Adjusting the biaxial strain in the (001) plane to reach a required volume per atom of RbK2Mn2F7 (I4/mmm)

The aim is to find the biaxial strain in the (001) plane that brings the volume per atom of RbK2Mn2F7 (I4/mmm) to 16.909 Å³, with a tolerance of 0.020 Å³. Runs were done with PBE in VASP. It should be kept in mind that calculations are possible at 0, +0.5, +1 and +1.5 % and at no other settings.

The first run, at 0 %, gives 16.700 Å³. The value so far is too low. Since stretching a crystal usually gives it more volume, the next run uses +0.5 %, which gives 16.802 Å³. A straight line through the last two runs reaches the target at about +1.02 %. The nearest available setting is +1 %, which gives 16.902 Å³. That lies within the tolerance, and no further runs were needed.